Search for the biaxial strain in the (001) plane that yields a target minimum direct gap in MgTe (rock salt)

The biaxial strain in the (001) plane required for the minimum direct gap of MgTe (rock salt) to reach 2.704 eV, within a tolerance of 0.008 eV, is located by a series of r2SCAN runs in GPAW 26.7.0. No settings other than 0, +0.5, +1 and +1.5 % were available for the calculations.

A value of 2.865 eV results from the initial calculation at 0 %.

The value from the first run at an extreme setting was found to be too high, which left settings on one side only. +0.5 % was taken next and gave 2.809 eV.

Linear estimation based on the last two runs gives a setting of about +1.44 %. The run at +1.5 %, the closest available, results in 2.700 eV.

With this value, the target of 2.704 eV is reached within the tolerance after three runs, and the search was stopped.